# The biaxial strain in the (100) plane required for a prescribed strain normal to the plane in SiGe2Sn3N8 (Pm)

Using UPET at the PET-MAD-S 1.6 level, I search for the biaxial strain in the (100) plane that brings the strain normal to the plane of SiGe2Sn3N8 (Pm) to 1.33 %, with a tolerance of 0.10 %. For this question I was limited to -1.5, -0.75, +0.75 and +1.5 %.

I start at −0.75 % and obtain 0.72 %.

At this point my result was too low. It is known that a crystal that is stretched in a plane usually gets thinner across it, so the next setting I chose was −1.5 %, and it yielded 1.33 %. The result agrees with 1.33 % within the tolerance, which concluded the search. In total I made two runs.